The maximum zone-centre phonon frequency without LO shift of 11 crystals of space group I4/mmm is not yet known. One with 358.11 cm⁻¹, within 20.00 cm⁻¹, is wanted. They are calculated one at a time with PBEsol in the unnamed code. Earlier calculations provide the volume per atom of every candidate. The table shows them.

| candidate | volume per atom (Å³) |
|---|---|
| K2Na3F5 | 15.3 |
| Nb8Ru | 17.0 |
| WSi2 | 13.4 |
| LaRu2Ge2 | 18.3 |
| Sc3InN4 | 11.5 |
| LaMo2B2 | 15.1 |
| Ba2HfS4 | 26.6 |
| SrCaSb | 33.3 |
| Hf2TiVN4 | 10.4 |
| Ti2Pd | 15.5 |
| Ta3NbC4 | 11.0 |

Among crystals of space group I4/mmm, those with a larger volume per atom mostly have a lower maximum zone-centre phonon frequency without LO shift. Earlier results show this. The search uses it.

1. The search starts with Ti2Pd, whose maximum zone-centre phonon frequency without LO shift is 315.22 cm⁻¹.
2. This is below the target. A candidate with a smaller volume per atom is needed, and WSi2 (13.4 Å³) is chosen. It gives 451.29 cm⁻¹.
3. A linear estimate from the last two results gives a volume per atom of about 14.8 Å³. The nearest remaining candidate is LaMo2B2, with 15.1 Å³. Its result is 486.16 cm⁻¹.
4. This is a step away from the target, contrary to the rule of thumb. The volume per atom of LaMo2B2 did not predict it well. The search continues. To bring the value down, the next candidate has a larger volume per atom: K2Na3F5 (15.3 Å³). The result is 357.92 cm⁻¹.

Its value meets the target of 358.11 cm⁻¹. This is the crystal that was looked for.